### Tuning the volume per atom of In2CdS4 (Ama2) through the share of In replaced by Ga

The aim is to find the share of In replaced by Ga at which the volume per atom of In2CdS4 (Ama2) reaches 24.0 Å³, within 0.1 Å³. Calculations with PBEsol in GPAW are used to answer this. Only the settings 0, 25, 50, 75 and 100 % were available for the runs.

A first calculation at 25 % returns 24.3 Å³. As the result is too high and the direction of change is not yet known, we try 0 % next and obtain 25.2 Å³.

Turning back past the earlier setting, the next run at 75 % yields 23.2 Å³, as the previous step moved away from the target. A linear estimate from the last two results places the target near 45 %, so the next run is at 50 %, the closest available setting. It yields 24.0 Å³. Since this falls within the tolerance, the search is finished.